### Adjustment of the strain along [100] under uniaxial stress to reach a chosen volume per atom for SnO2 (rutile)

This workflow searches for the strain along [100] under uniaxial stress that brings the volume per atom of SnO2 (rutile) to 12.18 Å³ (tolerance 0.01 Å³). Each run is a PBEsol calculation in VASP. Calculations can be carried out only at -2, -1, 0, +1 and +2 %, so any answer is restricted to these settings.

Starting at 0 % gives a value of 12.21 Å³.

At this point the result is too high. It is known that stretching a crystal usually gives it more volume, so the search moves to -2 %, obtaining 12.15 Å³.

A straight line through the last two runs reaches the target at about -1.0 %. The nearest available setting is -1 %, which gives 12.18 Å³.

As this falls within the tolerance, the search is complete after three runs.